Target: a volume per atom of 11.928 Å³ for SnO2 (Pbcn), within 0.020 Å³. Setting: biaxial strain in the (001) plane. Method: PBEsol in the unnamed code. Calculations are available only at 0, +0.8, +1.6 and +2.4 %.

The first run, at +2.4 %, gives 12.262 Å³. The current result is too high. It is known that stretching a crystal usually gives it more volume. The search therefore moves to +0.8 %, which gives 12.041 Å³.

Drawing a straight line through the last two results points to about −0.02 %. At the nearest setting, 0 %, the result is 11.930 Å³. The result lies within the tolerance. The search ends after three runs.